**Finding the pressure that gives GaIn3Pt2 (P-4m2) a chosen density**

The question is which pressure gives GaIn3Pt2 (P-4m2) a density of 11.11 g/cm³, with a tolerance of 0.02 g/cm³. Runs with PET-OMAD-S in UPET 0.3.1 settle it. We can run the calculation only at 0, 1.5, 3 and 4.5 GPa.

The first run, at 1.5 GPa, gives 10.96 g/cm³. So far the value is too low. Given that pressure raises the density, the search turns to 3 GPa, where the calculation yields 11.10 g/cm³. Here the result reaches the target of 11.11 g/cm³ within the tolerance, and the search ends.